My goal was a minimum optical phonon frequency of 295 cm⁻¹ for MoB2 (P6/mmm), within 2 cm⁻¹, by adjusting the pressure. I did the calculations in VASP 6.6.1 at the PBEsol level. Any run I do has to be at one of 0, 5, 10, 15 and 20 GPa, as no other settings are possible.

I started at 15 GPa and got 329 cm⁻¹.

Since the value was too high and one run says nothing about the direction, I checked 20 GPa too and found 339 cm⁻¹.

A linear estimate from the two latest runs gives about -2.0 GPa. The nearest available setting is 0 GPa, and there the result was 295 cm⁻¹.

This is close enough to 295 cm⁻¹, and the search ended with that run.